The question was which of 13 crystals that contain oxygen has a band gap of 3.602 eV, within 0.100 eV. I calculated the band gap one candidate at a time with LDA in GPAW.

From calculations done before, the formation energy of each candidate is as follows:

```
candidate  structure  formation energy (eV/atom)
Li2VSbO6         R-3                      -2.231
TiVO4         P2_1/c                      -3.015
TiGeSn2O8       Cmm2                      -2.344
Al2Ge2O5       P-3m1                      -2.058
TiNbO4       P-42_1m                      -3.183
HfO2          rutile                      -3.825
Mn2P2O7       P2_1/c                      -2.087
Zr3GeO8         Pmm2                      -3.304
Cu2GeSnO6         R3                      -1.378
TiO        NiAs type                      -2.865
ScTaPb2O6     P4/mmm                      -2.645
Hg4TeO7        F-43m                      -0.592
CaZrO3          P3m1                      -3.587
```

Among crystals that contain oxygen, a higher formation energy has mostly gone with a smaller band gap in earlier results. That steered which candidate I picked next. Starting with Mn2P2O7, I got a band gap of 1.193 eV. The value was below the target. Going to a lower formation energy meant HfO2, at -3.825 eV/atom, which gave 3.844 eV. Going by a straight line through the last two results, a formation energy of about -3.666 eV/atom should hit the target. That made CaZrO3, with -3.587 eV/atom, the next choice, and it gave 3.570 eV. The target is met by CaZrO3, with 3.570 eV, and the search needed three runs.